## A target density among crystals of space group Pmm2

To find a density of 4.483 g/cm³ within 0.300 g/cm³ among 10 crystals of space group Pmm2, the candidates are calculated one by one with optB88-vdW in SIESTA. The candidates and their known mean atomic mass are listed in the table below.

```
candidate   mean atomic mass (u)
Sn4Se3S                    92.98
Ti3NbSi2C2                 39.59
GaInAsP                    72.61
ZrNbGe2O6                  42.54
ZrNbPb2O6                  69.45
KLaHf2O6                   63.10
PtIrW2                    188.75
In2Ag3Au3                 143.02
HfTiPb2O6                  73.68
ZrHfPb2O6                  78.01
```

Earlier results for crystals of space group Pmm2 show that those with a higher mean atomic mass mostly have a higher density. This guides the choice of candidates. For ZrNbPb2O6, the first candidate, the calculation gives 8.094 g/cm³. Because the result is too high, Ti3NbSi2C2 is calculated next. Its mean atomic mass of 39.59 u is lower, and it yields 4.676 g/cm³. With this result the search for a crystal matching 4.483 g/cm³ is complete.